Target: a volume per atom of 11.412 Å³ for Nb2CN (R-3m), within 0.020 Å³, to be reached by adjusting the biaxial strain in the (10-10) plane. Runs use PET-OMat-S in UPET 0.3.1. The settings open to us are limited to -1.5, -0.75, 0, +0.75 and +1.5 %.

A first calculation at -1.5 % yields 11.122 Å³. Next run: -0.75 %, chosen because the value is too low and stretching a crystal usually gives it more volume. It gives 11.222 Å³. A straight line through the last two runs reaches the target at about +0.68 %. The nearest available setting is +0.75 %, which gives 11.425 Å³. This is within the tolerance, so the search ends.